## ScAlN2 (P4/mmm): thickness of a film with (110) faces required for a target mean nearest-neighbour distance

For ScAlN2 (P4/mmm), the thickness of a film with (110) faces giving a mean nearest-neighbour distance of 2.034 Å within 0.002 Å is located with PET-MAD-S 1.6+D3(BJ) calculations in UPET. Computations were restricted to 4.3, 6.4, 8.6 and 10.7 Å.

The first run, at 8.6 Å, gives 2.062 Å.

The result is above the target. To find the direction, a second run is made at 4.3 Å, which gives 2.035 Å. This is within tolerance of the target, and the search ends.